The question is which share of Hf replaced by Ge gives Hf3N4 (I-43d) an electronic permittivity of 6.6, with a tolerance of 0.2. r2SCAN calculations in the unnamed plane-wave code settle it. The choice is limited to 0, 33.3, 66.7, 83.3 and 100 %, since calculations are possible at these settings and at no others.

At 83.3 %, the first calculation gives 5.7. That lies below the target. To find the direction, a second run is made at 100 %, and it gives 5.3.

A linear estimate puts the target at roughly 46 %, so the next run is at 33.3 %, the closest setting. It gives 6.9. The results at 33.3 % and 83.3 % bracket the target. A run at 66.7 % gives 6.5. Since the result is within the tolerance, the search ends.